Here the search is over 10 crystals of space group P3m1 for a minimum optical phonon frequency of 43.6 cm⁻¹, allowing 4.0 cm⁻¹. The calculations are done one at a time with PBEsol in the unnamed plane-wave code.

The mean nearest-neighbour distance values below come from earlier calculations, one for each candidate.

```
candidate   mean nearest-neighbour distance (Å)
ZrAl2W3C2                                 2.292
InFeAsN                                   2.083
MgTiN2                                    2.017
Ga2InSb2P                                 2.579
HfNbV2N4                                  2.112
Si3Ge9Sn4                                 2.494
Mg6TeSeS4                                 2.482
ScGa2InN4                                 1.999
Ti3Al2RuN2                                2.229
MgSnN2                                    2.046
```

Among crystals of space group P3m1, the earlier results show a trend: a larger mean nearest-neighbour distance mostly comes with a lower minimum optical phonon frequency. This tells us where to look.

For the first calculation I took Si3Ge9Sn4. The result is 27.1 cm⁻¹. That falls short, so the next candidate is Mg6TeSeS4, with a smaller mean nearest-neighbour distance of 2.482 Å. Its result is 27.6 cm⁻¹. This is too low. Going to a smaller mean nearest-neighbour distance leads to ZrAl2W3C2, at 2.292 Å, which gives 63.6 cm⁻¹. After three runs, the search ends without a match. Going by the results so far and the rule that guided the search, the crystal we want should have a mean nearest-neighbour distance between 2.292 Å and 2.482 Å, but none of the candidates left untried falls in that range. The closest result was that of Mg6TeSeS4, at 27.6 cm⁻¹.